We search for the pressure that brings the lattice parameter c of Co4AsC2Cl (P-6m2) to 10.88 Å, allowing 0.01 Å, using r2SCAN in GPAW. The available runs cover 0, 2, 4 and 8 GPa and no other settings.

At 0 GPa, the first result is 10.99 Å. Setting 2 GPa is tried next and gives 10.95 Å. The choice follows from the last result being too high, since pressure usually shortens the lattice parameters.

The straight line through the last two results meets the target at roughly 5.5 GPa. Running at the nearest setting, 4 GPa, gives 10.91 Å. Going further in the same direction, the run at 8 GPa gives 10.84 Å. No setting meets the tolerance. The target of 10.88 Å lies between the results for 4 GPa and 8 GPa, which are neighbouring settings, but neither is close enough. The nearer one is 4 GPa, with 10.91 Å. A straight line between the two results reaches the target at about 5.7 GPa.